### A crystal with the target band gap among crystals that contain magnesium

Among 11 crystals that contain magnesium, I searched for one whose band gap equals 5.5 eV to within 0.2 eV, using PBE calculations in GPAW, one candidate at a time. The mean nearest-neighbour distance of each candidate is known from earlier calculations and is listed below.

| candidate | mean nearest-neighbour distance (Å) |
|---|---|
| CaMgNCl (I-4m2) | 2.28 |
| Mg2In2O5 (P6_3/mmc) | 2.04 |
| Ba3MgP2O (P4/mmm) | 2.59 |
| MgCuPBr (P4/mmm) | 2.60 |
| MgZn2SnO4 (C2/m) | 2.14 |
| Mg2Ge2AsP3 (C2) | 2.42 |
| MgAl2Cu (Cmcm) | 2.55 |
| CaMgF4 (P4/mmm) | 2.25 |
| MgHf (WC type) | 3.05 |
| Mg3ZnF8 (C2/m) | 2.02 |
| Mg2ZnAsP (P3m1) | 2.59 |

Earlier results for crystals that contain magnesium show that those with a larger mean nearest-neighbour distance mostly have a smaller band gap. I used this to guide the choice of the next candidate. For the first candidate, MgAl2Cu, the calculation gives 0.0 eV. Because this is too low, I picked Mg2In2O5 next, with a smaller mean nearest-neighbour distance (2.04 Å). The calculation yields 1.5 eV. The value is below the target. Moving to a smaller mean nearest-neighbour distance, I calculated Mg3ZnF8, whose mean nearest-neighbour distance is 2.02 Å, and found 5.6 eV. With this result, the crystal meets the target value 5.5 eV, and no further candidates were needed.